The question is which of 9 crystals of space group P3m1 has a density of states near the Fermi level equal to 0.263 states/eV per atom to within 0.020 states/eV per atom. Candidates are calculated one after another with PBEsol, using VASP 6.6.1. Table: volume per atom of each candidate, taken from earlier calculations.

\begin{tabular}{lr}
\hline
candidate & volume per atom (Å³) \\
\hline
TaNbC & 13.716 \\
RuRe & 13.939 \\
GaSbPN & 17.271 \\
Ga2SbAs3 & 25.968 \\
Ga3Sb2As & 26.603 \\
TaCrCN & 9.590 \\
ZnSiAs2 & 21.646 \\
AlSb2P2N & 20.915 \\
Ga2SbP & 24.147 \\
\hline
\end{tabular}

Among crystals of space group P3m1, a larger volume per atom has mostly gone with a lower density of states near the Fermi level in earlier results. The next candidate is chosen on this basis. Candidate 1: Ga2SbP. Calculated density of states near the Fermi level: 0.055 states/eV per atom. Since the value falls short of the target, the search moves to a smaller volume per atom. GaSbPN, at 17.271 Å³, gives 0.270 states/eV per atom. This crystal is the one sought, and the search ends.